Finding the strain along [001] under uniaxial stress at which NbW (Amm2) reaches a target uniaxial stress

The task is to bring the uniaxial stress of NbW (Amm2) to -2.201 GPa, within 0.300 GPa, by changing the strain along [001] under uniaxial stress. Each run is an r2SCAN calculation in VASP. The choice is limited to -1.6, -0.8, +0.8 and +1.6 %. A run at a setting in between is not possible.

Our first calculation is at -1.6 %. It yields -2.811 GPa.

From physics we know that more stretching needs more tensile stress. The current value is too low, so we move to -0.8 %. The result is -1.212 GPa. There is no setting between -1.6 % and -0.8 %. The target, -2.201 GPa, falls between their results, but neither is close enough. The best we can do is -1.6 %, which gives -2.811 GPa. If the value changed linearly between the two, it would reach the target at about -1.29 %.